**How to tune the shear modulus of ZnGeN2 (R-3m) through the biaxial strain in the (0001) plane**

At which biaxial strain in the (0001) plane does the shear modulus of ZnGeN2 (R-3m) reach 109.1 GPa? We allow a tolerance of 0.8 GPa and find the answer with PBEsol calculations in Quantum ESPRESSO 7.5. To answer this, we work with a short list of settings: -1, -0.5, 0, +0.5 and +1 %. No other settings can be used for the runs.

As a starting point we choose +0.5 %, and the calculation gives 97.8 GPa. So far the value is too low. To learn which way to move, we need a second point, and we take it at +1 %. The result is 93.8 GPa. The last two runs define a straight line, and that line reaches the target near -0.91 %. The closest setting on offer is -1 %. It gives 109.1 GPa. This is close enough to the target of 109.1 GPa, so the search ends after three runs.